## The minimum direct gap across crystals of four elements: a search for a set value

The aim is to identify, among 13 crystals of four elements, a crystal whose minimum direct gap is 1.339 eV within 0.090 eV. Candidates are calculated sequentially with r2SCAN, using VASP.

Values of volume per atom for the candidates, as obtained in earlier calculations, are collected below.

| candidate | structure | volume per atom (Å³) |
|---|---|---|
| In4SeC2S | I-4 | 21.422 |
| Al4CdAs4S | R3m | 23.260 |
| Li3In2CoO6 | C2/m | 9.989 |
| Cd5PbSe3S3 | P3m1 | 28.708 |
| HfSiSn2O8 | R3m | 25.511 |
| Zn2GaAgS4 | Pmn2_1 | 20.514 |
| LiGaSiO4 | C2/m | 9.405 |
| ZnCd5SeS5 | Cm | 24.941 |
| MgPb2TeSe2 | P-3m1 | 28.120 |
| Ba2BiSbO6 | R-3 | 15.730 |
| MgCd6Te6Se | Cm | 34.053 |
| ZrHfN2O | Cm | 11.966 |
| CaBe6CdS8 | P-42m | 17.559 |

Among crystals of four elements, a larger volume per atom has in earlier results mostly gone with a smaller minimum direct gap, and the choice is made accordingly.

The first candidate is ZnCd5SeS5, with a calculated minimum direct gap of 1.524 eV. Since the value exceeds the target, the search moves to a larger volume per atom and takes HfSiSn2O8 (25.511 Å³). Its result is 3.547 eV. For HfSiSn2O8, the result departs from the target instead of approaching it. This indicates that the volume per atom does not account for everything. The search continues nonetheless. With the value too high, the next choice is Cd5PbSe3S3, whose volume per atom of 28.708 Å³ is larger. The calculation gives 1.343 eV. The value is within the tolerance of the target, so this is the crystal that was looked for, and three runs were needed.